## Search over strain along [100] under uniaxial stress for a target volume per atom of Cu2ZnSnS4 (I-42m)

This search looks for the strain along [100] under uniaxial stress at which Cu2ZnSnS4 (I-42m) reaches a volume per atom of 20.259 Å³, within 0.005 Å³. I ran the calculations with HSE06 in the unnamed code. Only the settings 0, +0.75, +1.5 and +2.25 % are open to me for calculations.

At 0 %, the first result was 20.187 Å³.

The value so far is too low. Since stretching a crystal usually gives it more volume, I moved to +1.5 %, which gave 20.258 Å³. The result lies within the tolerance of the target, so no further runs are needed.